Our goal here is a volume per atom of 16.57 Å³ for Sc4S3O3 (R32), within 0.07 Å³. We vary the share of S replaced by Se and calculate each setting with PBE in SIESTA. The runs are limited to 0, 33.3, 66.7 and 100 %, and nothing in between.

The first run, at 100 %, gives 17.50 Å³. Starting at an end of the range, we get a value that is too high. That leaves one direction to search in. 66.7 % comes next and gives 17.02 Å³.

A straight line through the last two runs hits the target at about 35 %. The nearest setting we can use is 33.3 %, and it gives 16.55 Å³. We are within the tolerance now, so we can stop. In total it takes three runs.